The task is to find which of 9 crystals that contain palladium has a minimum direct gap of 0.68 eV, within 0.04 eV. The minimum direct gap is calculated for one candidate at a time with PBE in GPAW 26.7.0. The calculations used structures previously relaxed with PBEsol.

The table below gives the known mean atomic mass of every candidate.

| candidate | structure | mean atomic mass (u) |
|---|---|---|
| TiPdSi | half-Heusler | 60.8 |
| Cs4NiPdBi4 | C2/m | 153.3 |
| PdPtI4 | Pc | 134.8 |
| Cs4NiPdAs4 | C2/m | 99.6 |
| Ag2PdBr4 | P4/mmm | 91.7 |
| PdSeO4 | C2/c | 41.6 |
| PdPtBr4 | Pc | 103.5 |
| K2PdBr4 | P4/mmm | 72.0 |
| Cs2PdBr4 | P4/mmm | 98.8 |

The selection relies on a trend seen in earlier results for crystals that contain palladium: a higher mean atomic mass mostly accompanies a smaller minimum direct gap.

Starting with Cs2PdBr4, the calculated minimum direct gap is 1.39 eV. Since the value exceeds the target, the search moves to a higher mean atomic mass and takes Cs4NiPdBi4 (153.3 u). Its result is 0.35 eV. The last two results, taken on a straight line, reach the target at a mean atomic mass of approximately 136.0 u. The candidate closest to this value is PdPtI4 (134.8 u), for which the result is 0.70 eV. This meets the target within the tolerance, and the crystal sought is thus identified.